Target: density of states near the Fermi level of FePd (P4/mmm) equal to 1.01 states/eV per atom, tolerance 0.01 states/eV per atom. Variable: thickness of a film with (110) faces. Method: PBE. Program: VASP. Runs are available only at the following settings: 3.8, 5.7, 7.7 and 9.6 Å.

The first run is made at 3.8 Å and gives 1.08 states/eV per atom. The first run used a setting at one end of the available range and gave a value above the target. Only settings on one side remain. The next run uses 5.7 Å and gives 1.00 states/eV per atom. The tolerance is met. No further runs are made.